Runs with LDA in SIESTA are used to determine the strain along [001] under uniaxial stress at which AlCuPt2 (P4/mmm) has a density of 14.884 g/cm³, within 0.008 g/cm³. Runs can be carried out at 0, +1.2, +2.4 and +3.6 %, and nowhere in between.

The search begins at 0 %, which gives 14.982 g/cm³. At this stage the result is too high. It is known that stretching a crystal usually lowers its density, so the search moved to +1.2 %, which gave 14.939 g/cm³.

A linear estimate from the last two runs puts the target at roughly +2.7 %. The closest setting available is +2.4 %, and it gives 14.880 g/cm³. This meets the target within the tolerance, so the search is complete after three runs.